Which of 15 sheets that contain gallium has a band gap of 1.305 eV, within 0.090 eV? To find out, we calculate the band gap of one candidate after another with PBE+D3(BJ) in GPAW. Earlier calculations provide the mean nearest-neighbour distance for every candidate, as summarised below.

| candidate | form | mean nearest-neighbour distance (Å) |
|---|---|---|
| GaTeCl | 2 layers | 2.3666 |
| GaSb | single layer | 2.5589 |
| NbGaSe2S2 | single layer | 2.4361 |
| GaIn2S4 | 2 layers | 2.4591 |
| GaInSeS | parallel, S over Se | 2.5078 |
| Ga4TeSe3 | 2 layers | 2.4904 |
| GaCuSb2Se5 | single layer | 2.6890 |
| GaTlTeSe | 3 layers | 2.6572 |
| GaInTe2 | parallel, Te over Te | 2.6903 |
| GaSBr | single layer | 2.4702 |
| Ga2Te2ICl | single layer | 2.4770 |
| GaInTeSe | turned 180°, Te over Se | 2.6423 |
| Ga5InSe4S2 | single layer | 2.4326 |
| GaSbTeSe2 | 3 layers | 2.7584 |
| Ga4SeS3 | single layer | 2.3772 |

For sheets that contain gallium, previous results indicate that the band gap is mostly smaller where the mean nearest-neighbour distance is larger. This trend is used to choose candidates.

We start with GaInTeSe, which gives 1.195 eV. Since the value is too low, the next candidate is GaInSeS, with a smaller mean nearest-neighbour distance of 2.5078 Å. Its result is 1.357 eV. The search is complete after two runs, with this crystal as the result.